The question is which biaxial strain in the (0001) plane gives Si5SnC6 (P3m1) an effective electron mass of 0.48 mₑ, allowing a deviation of 0.01 mₑ. I answer it with CP2K 2026.2, at the PBE+D3 level. I can only run calculations at the following settings: -2.4, -1.6, -0.8 and 0 %.

A first calculation at 0 % yields 0.43 mₑ. The first run used a setting at one end of the available range, and its result was too low. Only the settings on one side of it are left, so I run -0.8 % next. It gives 0.45 mₑ. The direction was right but the step too short. At -2.4 %, further on, the result is 0.52 mₑ. The linear estimate through the last two points is -1.49 %. Taking the nearest available setting, -1.6 %, I obtain 0.48 mₑ. This result lies close enough to 0.48 mₑ, and the search ends after four runs.